Finding the biaxial strain in the plane normal to [001] at which HfSi2 (Cmcm) reaches a target volume per atom

Which biaxial strain in the plane normal to [001] gives HfSi2 (Cmcm) a volume per atom of 15.66 Å³, to within 0.06 Å³? This is determined by calculations with PBE in the unnamed plane-wave code. Calculations are limited to -4.98, -3.92, -3.18, 0, +2.12 and +4.68 %.

Starting at 0 % gives 16.39 Å³. Stretching a crystal usually gives it more volume. With the value too high, -3.18 % is the next setting, and it yields 15.69 Å³. This is within the tolerance, and the search ends after two runs.